The question here is at which strain along [001] under uniaxial stress the mean nearest-neighbour distance of La2Zr2O7 (Fd-3m) reaches 2.169 Å, within 0.001 Å. We answer it with PET-MAD-S 1.6 calculations in UPET 0.3.1. The list of possible settings is short: 0, +1.5, +3 and +4.5 %. Nothing outside that list can be run.

A first run at +4.5 % gives 2.176 Å.

Here the physics tells us where to go: stretching a crystal usually moves its atoms apart. Our value is too high, so we step to +1.5 % and get 2.169 Å.

This result is close enough to the target of 2.169 Å, which ends the search.